## Screening of crystals of three elements for a target effective hole mass

Among 12 crystals of three elements, a crystal with an effective hole mass of 4.69 mₑ within 0.02 mₑ is sought. The candidates are calculated one after another with r2SCAN in GPAW. Values of the minimum direct gap are available from earlier calculations for all candidates and are collected in the table below.

```
candidate  structure  minimum direct gap (eV)
MgGeO2          R-3m                      1.9
Si5GeSn2        Cmm2                      0.4
MgAl2C2        P-3m1                      3.4
Hf3SnO8        Pm-3m                      1.2
Al2Ge2O7        C2/c                      4.4
CsAu3S2        P-3m1                      2.6
SnCO4           P321                      1.5
Cs3AgGe4        Pmmn                      1.5
Na3NbS4        I-43m                      2.1
Lu3AsSe3         R3m                      1.3
Al5AsP4         Imm2                      1.8
CdPb2Te3       P-3m1                      1.1
```

Earlier results for crystals of three elements show that those with a larger minimum direct gap mostly have a larger effective hole mass. This trend was used to guide the choice of candidates.

A value of 0.70 mₑ is found for the first candidate, SnCO4. The result lies below the target. Accordingly, Al2Ge2O7, whose minimum direct gap of 4.4 eV is larger, is calculated next and gives 4.70 mₑ. This crystal meets the target within the tolerance and is thus the one being looked for.